The task is to find the pressure at which HfTi2VSi4 (Pmm2) has a volume per atom of 14.4 Å³, to within 0.1 Å³. Calculations with r2SCAN, run in VASP, are used for this. For this question, the available settings are 0, 2, 4 and 8 GPa only.

The first run, at 0 GPa, gives 15.2 Å³.

Result so far: too high. Physical basis for the next step: pressure lowers the volume per atom. Next setting: 2 GPa, giving 14.9 Å³.

The last two results, joined by a straight line, meet the target at about 5.3 GPa. At 4 GPa, the available setting closest to this, the result is 14.7 Å³.

A straight line through the last two points puts the target near 7.0 GPa. We run at 8 GPa, the nearest available setting, and obtain 14.4 Å³.

This is within the tolerance, so the search ends.